**Tuning the in-plane stress of CsI (rock salt) by biaxial strain in the (001) plane**

Here the biaxial strain in the (001) plane is varied until the calculated in-plane stress of CsI (rock salt) lies within 0.08 GPa of 0.40 GPa. All runs use PBEsol in GPAW 26.7.0. The available settings are -3, -1.5, +1.5 and +3 %, and runs at any other setting are not possible.

A first calculation at -3 % yields -1.04 GPa. The latest result is too low. The next setting is taken from the side indicated by the fact that more stretching needs more tensile stress, so the search proceeds to +1.5 %, where the value is 0.36 GPa. With this, the target of 0.40 GPa is met within the tolerance, and no further runs are needed.